The aim is to find the strain along [11-20] under uniaxial stress that brings the density of CoPd (WC type) to 10.52 g/cm³, within 0.01 g/cm³. This is done by a sequence of calculations with MEAM in LAMMPS. The settings open to calculation are restricted to -2.4, -1.2, 0, +1.2 and +2.4 %.

The starting point is -1.2 %, for which 10.47 g/cm³ is found.

The value obtained so far is too low. Since stretching a crystal usually lowers its density, the next run is made at -2.4 %, which gives 10.52 g/cm³.

This value lies within the tolerance of the target, so the search is concluded after two runs.